## Finding the share of S replaced by Te that gives Pb2SeS (Cm) a chosen lattice parameter c

The target is a lattice parameter c of 11.0642 Å for Pb2SeS (Cm), within 0.0200 Å, and the variable to adjust is the share of S replaced by Te. Each run was a calculation with PBE in GPAW. Only a fixed set of settings was available for the calculations, namely 0, 33.3, 66.7 and 100 %, so the answer has to be one of these.

Starting at 33.3 % gives a value of 10.7408 Å. This is too low. One result is not enough to tell which way to move, so a second run was done at 100 %, and it gives 11.0973 Å.

The target is bracketed by the runs at 33.3 % and 100 %, and the run at 66.7 %, in between, gives 11.0553 Å. This lies close enough to the target of 11.0642 Å, and the search was therefore stopped after three runs. An interpolation between the runs suggests that exactly 11.0642 Å corresponds to about 73.8 %.